Exercise: which of 11 crystals that contain zinc has a minimum direct gap of 3.800 eV, within 0.080 eV? The minimum direct gap is calculated one candidate at a time with HSE06@PBE in GPAW 26.7.0. Before the calculations, each structure was relaxed using PBEsol. The candidates and their known mean atomic masses:

| candidate | structure | mean atomic mass (u) |
|---|---|---|
| MgZn3Hg2Te6 | Cm | 115.6 |
| MgZnCd2S4 | Cm | 55.3 |
| Zn2CdSe2S | I-4m2 | 72.2 |
| Mg2ZnCdTe4 | P-42m | 92.1 |
| ZnHgSeS | R3m | 94.3 |
| MgZnO2 | P-6m2 | 30.4 |
| Zn3TeSe2 | I-4m2 | 80.3 |
| ZnSiCS | R3m | 34.4 |
| ZnCd3Se2S2 | P3m1 | 78.1 |
| ZnBe2Cd3O6 | P1 | 43.1 |
| ZnGaPS | R3m | 49.5 |

Among crystals that contain zinc, a higher mean atomic mass mostly goes with a smaller minimum direct gap, according to earlier results. The search uses this rule.

The first run concerns Zn2CdSe2S and gives 2.103 eV. The result is below target, so a lower mean atomic mass is called for. MgZnO2 has 30.4 u and comes out at 3.848 eV. This crystal is the one sought, and the search ends.